Which of the 10 crystals of space group R3m that contain nitrogen has a density of states near the Fermi level of 0.41 states/eV per atom, within 0.01 states/eV per atom? We calculate the density of states near the Fermi level of one candidate after another with WC in Quantum ESPRESSO. The calculations use crystal structures that had already been relaxed with another method, PBEsol. The table below gives the mean atomic mass of each candidate, which is already known.

\begin{tabular}{lr}
\hline
candidate & mean atomic mass (u) \\
\hline
HfNb4C2N3 & 61.6 \\
HfVCN & 63.9 \\
TaNbCN & 75.0 \\
In2SbN & 91.4 \\
TaWCN & 97.7 \\
TaVCN & 64.5 \\
TaMoCN & 75.7 \\
HfTaCN & 96.4 \\
In2AsN & 79.6 \\
ZrNb4C2N3 & 52.9 \\
\hline
\end{tabular}

For crystals of space group R3m that contain nitrogen, earlier results indicate that the mean atomic mass and the density of states near the Fermi level mostly move in opposite directions, with a higher mean atomic mass going with a lower density of states near the Fermi level. We let this guide the search.

The search starts with HfNb4C2N3, for which the result is 0.39 states/eV per atom.

The value is too low. A lower mean atomic mass should help, so we take ZrNb4C2N3, whose mean atomic mass is 52.9 u, and obtain 0.40 states/eV per atom.

This is the crystal we were looking for, so the search ends here after two runs.